A mean nearest-neighbour distance of 2.05 Å, with a tolerance of 0.03 Å, is to be found among 11 crystals of space group P4/mmm. Each candidate is calculated separately with PET-OMat-S in UPET. The known values of mean atomic mass for all candidates are given in the following table.

```
candidate,mean atomic mass (u)
BaTi2PbS6,63.26
AuSb3,140.56
MoTe3O12,41.92
Ta3W,181.67
VPt,123.01
TaNb3Co12,72.93
BaSn2PbSe6,105.58
Ta2CoRu,130.48
SrCoTeO2,61.23
TiTaN2,64.21
La2AlCoO6,45.97
```

Earlier results for crystals of space group P4/mmm indicate that those with a higher mean atomic mass mostly have a larger mean nearest-neighbour distance, and the choice was guided by this.

The first candidate is SrCoTeO2, for which a mean nearest-neighbour distance of 2.40 Å is obtained.

The value is too high. A candidate with a lower mean atomic mass, MoTe3O12 at 41.92 u, was calculated next and yields 1.90 Å.

Taking the last two results as a straight line, the target corresponds to a mean atomic mass of roughly 47.71 u. La2AlCoO6 (45.97 u) is the nearest remaining candidate, and 2.06 Å is obtained for it.

The search therefore stops here, since this is the crystal that was sought.